Which of 12 crystals that contain cadmium has a band gap of 1.384 eV within 0.100 eV? Candidates are calculated one at a time with r2SCAN+D3(BJ) in GPAW 26.7.0. Structural relaxation was done separately, with PBEsol, prior to these calculations.

The candidates and their known mean atomic mass values are as follows.

| candidate | structure | mean atomic mass (u) |
|---|---|---|
| MgAl3GaCdO8 | R3m | 29.7 |
| ZnCdSn2O6 | R3 | 51.1 |
| CdPbSeS | R3m | 107.7 |
| CdSnAs2 | P-4m2 | 95.2 |
| CdSe | zinc blende | 95.7 |
| Ga3InCd2O8 | R-3m | 48.3 |
| CdSb2 | Pna2_1 | 118.6 |
| ZnCd2SeS2 | I-4m2 | 72.2 |
| CdHgSeS | P3m1 | 106.0 |
| MgAl4CdO8 | F-43m | 26.6 |
| Cd3SeS2 | I-4m2 | 80.1 |
| CdTe | zinc blende | 120.0 |

Within crystals that contain cadmium, earlier results link a higher mean atomic mass to a smaller band gap in most cases. The selection relies on this.

Starting with CdSb2, the calculated band gap is 0.965 eV.

To raise the value, a crystal with a lower mean atomic mass is taken: CdPbSeS, at 107.7 u. Its result is 0.862 eV.

The rule of thumb fails for CdPbSeS, whose result moved away from the target. The mean atomic mass is not the sole influence. Further candidates follow. Since the value falls short of the target, CdSe is chosen next for its lower mean atomic mass of 95.7 u. Result: 1.061 eV.

Joining the last two results by a straight line gives a mean atomic mass of roughly 76.2 u for the target. The closest candidate left is Cd3SeS2, with 80.1 u. It gives 1.333 eV.

This is the crystal sought, and the search ends.